# Finding a crystal with a wanted density among crystals that contain tellurium

Which of these 11 crystals that contain tellurium reaches a density of 4.518 g/cm³, to within 0.100 g/cm³? To find out, we run PET-OMAD-S calculations in UPET, one crystal after another.

For every candidate the mean atomic mass is known in advance, as shown here.

```
candidate	structure	mean atomic mass (u)
SnPbTeS	Pmmn	121
Mg2HgTe2Se	I-4m2	97
Li2CdSiTe4	I-4	83
MgZnCd2Te4	Pm	103
Pb4TeSe2S	C2/m	143
NbBiTe2	P-3m1	139
Zn2Cd2Te3Se	R3m	102
AlAgSiTeSe3	P1	75
HgCdTe2	P6_3mc	142
TaCuTe3	Amm2	125
In2Sb2Te5Se	Cm	119
```

In earlier results for crystals that contain tellurium, the density was mostly higher where the mean atomic mass was higher. We use that to pick the next candidate.

For SnPbTeS, the first candidate, we get 7.124 g/cm³. We need to come down, so we try Li2CdSiTe4, whose mean atomic mass of 83 u is lower. The calculation gives 4.563 g/cm³. Since the value is within the tolerance, this is the crystal the search was meant to find.